## Matching a wanted change in volume per atom within a set of point defects in crystals that contain indium

This brief records a search among 14 point defects in crystals that contain indium for a change in volume per atom of 2.4 % (tolerance 0.1 %). Each candidate is calculated in turn with tblite 0.8.0 at the GFN1-xTB level. The table below lists the distance to the site's neighbours of each candidate, taken from previous calculations.

\begin{tabular}{lrrr}
\hline
candidate & crystal structure & defect & mean distance to neighbours (Å) \\
\hline
GaIn2P3 & P3m1 & Ge-doped, +0.5\% biaxial strain in the (0001) plane, cell of 24 atoms & 2.371 \\
Ga3InAs4 & P-43m & Cd-doped, cell of 32 atoms & 2.670 \\
Al3In2As5 & R3m & 16.7\% Ge & 2.437 \\
In4SbP3 & P-43m & As-doped, cell of 32 atoms & 2.645 \\
In6As5N & P31m & Sn-doped, cell of 36 atoms & 2.150 \\
Al2GaIn2P5 & R3m & Sb-doped, cell of 30 atoms & 2.628 \\
Al2GaIn4P7 & R3m & 25\% Zn & 2.569 \\
In5As2P3 & Cm & 11.1\% Sn & 2.771 \\
InMo6Se8 & R-3 & S-doped, cell of 30 atoms & 2.494 \\
Al2Ga3InP6 & P3m1 & 11.1\% Si & 2.282 \\
GaInP2 & R3m & Pb-doped, −1\% biaxial strain in the (0001) plane, cell of 32 atoms & 2.635 \\
AlGaInP3 & Imm2 & Se-doped, cell of 30 atoms & 2.595 \\
Ga2In2AsP3 & R3m & Se-doped, cell of 32 atoms & 2.610 \\
Ga2InAs2P & P3m1 & 25\% S & 2.589 \\
\hline
\end{tabular}

The selection is guided by a trend seen in earlier results for point defects in crystals that contain indium: those with a larger distance to the site's neighbours tend to have a larger change in volume per atom.

For the first candidate, Pb-doped GaInP2, the change in volume per atom comes out as 1.1 %. Being too low, the last result points to a larger distance to the site's neighbours. In5As2P3 with 11.1% Sn, with 2.771 Å, is calculated next and gives 2.3 %. Since the value is sufficiently close to the target of 2.4 %, this is the crystal that was being looked for. The search required two runs.